Tuning the density of ZnO (rock salt) by share of Zn replaced by Mg

Using SevenNet-0 in SevenNet, we search for the share of Zn replaced by Mg that gives ZnO (rock salt) a density of 3.529 g/cm³, within 0.200 g/cm³. Calculations were possible only at 0, 25, 50, 75 and 100 %.

The search begins at 0 %, with a result of 6.636 g/cm³. With the first run at an extreme setting and its value too high, every remaining setting lies on one side of it. Of these, we take 50 % next, and it gives 5.088 g/cm³. The direction was right, the step too small. At 75 %, further on, the result is 4.290 g/cm³. Drawing a straight line through the last two results, we expect the target at about 99 %. The nearest setting we can use is 100 %. It gives 3.476 g/cm³. That is close enough to the target of 3.529 g/cm³, and the search stops after four runs.